We search for the strain along [0001] under uniaxial stress at which the phonon-limited electron mobility at 300 K of GaInP2 (P3m1) reaches 1915.9 cm²/(V s) within 50.0 cm²/(V s), computing each run with PBEsol in Quantum ESPRESSO. The mobility also draws on other calculations: HSE06 bands from VASP, and GGA electron–phonon couplings from Quantum ESPRESSO. The setup permits runs at 0, +1.2, +2.4 and +3.6 %. No intermediate or further settings enter the calculation.

We start at +2.4 % and obtain 2765.1 cm²/(V s). We are above the target and do not yet know the direction, so we probe 0 %. The result is 1950.2 cm²/(V s). The result meets the target of 1915.9 cm²/(V s) within the tolerance, so the search stops here.